Finding a wanted ionisation energy among films that contain gallium

Among 17 films that contain gallium, I searched for one with an ionisation energy of 4.687 eV, within 0.050 eV. The calculations used PBE in VASP, one candidate per run. Earlier calculations give the mean nearest-neighbour distance of each candidate. Here they are:

```
candidate	crystal structure	film	mean nearest-neighbour distance (Å)
Ga3AsP2(010)	Imm2	17.8 Å	2.3901
AlGaIn2Sb4(11-20)	R3m	9.1 Å	2.7477
Ga2In3As2P3(100)	Imm2	6.2 Å	2.5058
GaP(11-20)	–	8 Å, P at the surface	2.3426
Ga2In3As5(100)	I-4m2	6.4 Å	2.5832
Ga2InN3(100)	Cmc2_1	15.0 Å	1.9717
Al4GaAsP4(010)	Cm	3.9 Å	2.3173
Al5GaAs4P2(010)	Cm	12.0 Å	2.4052
Ga2Te3(010)	Cc	6.4 Å	2.6022
Ga5Sb3As2(11-20)	R3m	6.4 Å	2.5818
Al4GaSb2As3(11-20)	R3m	6.3 Å	2.5148
Ga3AlN4(11-20)	P3m1	4.8 Å	1.8706
Al2Ga2AsP3(11-20)	R3m	3.9 Å	2.3230
ScGaO3(100)	C2/m	6.3 Å	1.9006
Al2GaAs2P(010)	Imm2	18.0 Å	2.4126
Al3Ga3Sb3As2P(10-10)	P31m	12.5 Å	2.4926
AlGaInAs3(11-20)	P3m1	8.3 Å	2.4992
```

Earlier results for films that contain gallium show that those with a larger mean nearest-neighbour distance mostly have a lower ionisation energy. I used that to choose among the candidates.

The search began with GaP(11-20). That gives 5.544 eV. The value is too high. Next came AlGaIn2Sb4(11-20), with a larger mean nearest-neighbour distance of 2.7477 Å. That gives 4.645 eV. This is the one. The search among the crystals stops here.